### Searching crystals of space group R3m for a wanted electronic permittivity

Calculations with LDA in Quantum ESPRESSO, one candidate at a time, should find which of 10 crystals of space group R3m has an electronic permittivity of 5.58 within 0.20. PBEsol provides the relaxed crystal structures that these calculations start from. The following table collects the minimum direct gap of the candidates, as earlier calculations give it.

| candidate | minimum direct gap (eV) |
|---|---|
| NaCNO | 4.4 |
| GaBN2 | 3.4 |
| AlBPN | 1.6 |
| Al2O3 | 4.1 |
| AlBN2 | 3.9 |
| Al2AsP | 2.1 |
| SrHfO3 | 4.1 |
| SrTiO3 | 2.3 |
| KNbO3 | 3.0 |
| MgZnO2 | 1.7 |

To choose among the candidates, the search uses what earlier results show for crystals of space group R3m, namely that a larger minimum direct gap mostly comes with a lower electronic permittivity. A first calculation for AlBPN yields 7.20. Too high, so we pick a crystal with a larger minimum direct gap, namely SrTiO3 at 2.3 eV. It yields 6.22. The last two points, on a straight line, place the target near a minimum direct gap of 2.8 eV. We choose KNbO3, whose minimum direct gap of 3.0 eV comes closest, and obtain 5.54. The crystal thus fulfils the condition, and the search ends after three runs.